This search goes through 16 films that contain zirconium to find one with a work function of 4.06 eV, within 0.07 eV. Candidates are calculated one by one with PBE, using VASP.

The following table gives the mean nearest-neighbour distance of the candidates, taken from earlier calculations.

\begin{tabular}{lrrr}
\hline
candidate & crystal structure & film & mean nearest-neighbour distance (Å) \\
\hline
ZrMoN2(11-20) & P-6m2 & 9.0 Å & 2.12 \\
ZrTiN(100) & Pmn2\_1 & 6.4 Å & 2.04 \\
ZrPtGe2(100) & Pmn2\_1 & 8.2 Å & 2.62 \\
ZrHf(11-20) & WC type & 6.4 Å & 3.01 \\
Zr3NbC4(11-20) & R-3m & 4.9 Å & 2.23 \\
ZrSn2(010) & Fddd & 4.8 Å & 2.99 \\
ZrHfGe2(100) & Pmmn & 7.9 Å & 2.73 \\
ScZrRu2(110) & – & 9 Å, Zr at the surface & 2.73 \\
Zr2TiN3(110) & I4/mmm & 4.5 Å & 2.16 \\
ZrTi5N6(100) & C2/m & 19.5 Å & 2.10 \\
Zr2Al3Ir3(100) & – & 8 Å, Ir at the surface & 2.56 \\
ZrTi4N5(001) & Immm & 7.6 Å & 2.03 \\
Zr2NiP(010) & P2\_1/m & 7.3 Å & 2.46 \\
ZrTiN2(110) & P4/mmm & 8.9 Å & 2.13 \\
ZrWC(11-20) & P3m1 & 6.3 Å & 2.11 \\
ZrTiC2(11-20) & R-3m & 9.6 Å & 2.13 \\
\hline
\end{tabular}

For films that contain zirconium, earlier results give a useful rule: when the mean nearest-neighbour distance is larger, the work function is mostly larger too. The choice below follows this rule.

Candidate 1 is ZrTiN(100), with a calculated work function of 3.07 eV. The result is below the target. The next choice is a crystal with a larger mean nearest-neighbour distance: ZrPtGe2(100), at 2.62 Å. It gives 4.09 eV. The target is met by ZrPtGe2(100), with 4.09 eV.